For TiN (rock salt), the Fermi velocity should come to 7.46 ×10⁵ m/s, within 0.01 ×10⁵ m/s. Calculations with WC in Elk 10.4.9 determine the pressure needed. All structures were taken after a relaxation with PBEsol. Calculations are available only at the following settings: 0, 2.5, 5, 7.5 and 10 GPa.

A first calculation at 0 GPa yields 7.27 ×10⁵ m/s. The opening run took the outermost setting and fell short of the target. This leaves a single direction open. Moving to 5 GPa gives 7.39 ×10⁵ m/s. A straight line through the last two runs reaches the target at about 7.9 GPa. The nearest available setting is 7.5 GPa, which gives 7.46 ×10⁵ m/s. The search is complete, since the result now meets the target of 7.46 ×10⁵ m/s within the tolerance. It used three runs.